On the pressure required for a prescribed density of GaP (wurtzite)

The target is a density of 4.213 g/cm³ for GaP (wurtzite), within 0.005 g/cm³. The corresponding pressure is located by a sequence of PBEsol calculations in VASP. The set of settings at which runs are possible is limited to 0, 0.5, 1, 1.5 and 2 GPa.

A first calculation at 0 GPa gives 4.167 g/cm³. The current value is too low. It is known that pressure raises the density. The search therefore moves to 1 GPa, which yields 4.215 g/cm³.

The target, 4.213 g/cm³, is thus reached within the tolerance after two runs. If the runs are interpolated, exactly 4.213 g/cm³ is reached at roughly 0.958 GPa.